In this example, the question is at which biaxial strain in the plane normal to [111] the energy above the undeformed crystal of Cs2AgBiBr6 (Fm-3m) reaches 1.1 meV/atom, within 0.2 meV/atom. To answer it, we run calculations with LDA in the unnamed plane-wave code. Before you choose, check which settings are available. The calculations exist only for -2.5, -1.88, -1.25 and -0.63 %.

At -1.88 %, the first run comes out at 2.7 meV/atom. So far the value is too high. Since the energy rises as the crystal is deformed further, the next setting should lie on the side this points to, so we try -1.25 %. It gives 1.2 meV/atom. That is within the tolerance of the target, so the search is finished.